The search covers 8 films with (10-10) faces, with a target ionisation energy of 5.76 eV and a tolerance of 0.05 eV. The ionisation energy of one candidate at a time is calculated with PBE0@PBE in GPAW. The crystal structures had been relaxed beforehand with r2SCAN.

Previously calculated values of band gap are as follows.

```
candidate,crystal structure,film,band gap (eV)
Mg4PBr5(10-10),P-62m,13.6 Å,3.93
AlN(10-10),P6_3/mmc,14.3 Å,3.76
CsCdBr3(10-10),P6_3/mmc,13.2 Å,4.95
SiC(10-10),P6_3mc,"10.7 Å, H-capped",4.23
CsCaBr3(10-10),P6_3/mmc,13.4 Å,6.58
Mg3Zn2CdTe6(10-10),P31m,20.1 Å,3.15
CdTe(10-10),wurtzite,15.8 Å,2.46
ZrSiC2(10-10),P6_3mc,8.5 Å,1.36
```

Earlier results for films with (10-10) faces show that a larger band gap mostly comes with a higher ionisation energy. This trend guides the choice of candidates.

The first candidate is CsCdBr3(10-10), with a calculated ionisation energy of 6.96 eV.

Too high. Moving to a smaller band gap, the next candidate is AlN(10-10) (3.76 eV), with a result of 5.78 eV.

The result agrees with the target of 5.76 eV within the tolerance. The search ends with this crystal.